# Biaxial strain in the (111) plane needed for the target minimum direct gap of AlSb (zinc blende)

Goal: the biaxial strain in the (111) plane at which the minimum direct gap of AlSb (zinc blende) reaches 1.5 eV, within 0.1 eV. Calculations with G0W0@PBE in ABINIT 10.8.3 answer this. The structures used here had been relaxed with PBEsol. Only the settings 0, +1.5, +3 and +4.5 % are available for runs.

At +4.5 %, the first run gives 1.2 eV. Result of the first run: too low, at the end of the range of settings. The search therefore continues on the one remaining side, with +3 %, which gives 1.5 eV. The result meets the target of 1.5 eV within tolerance, and the search is complete.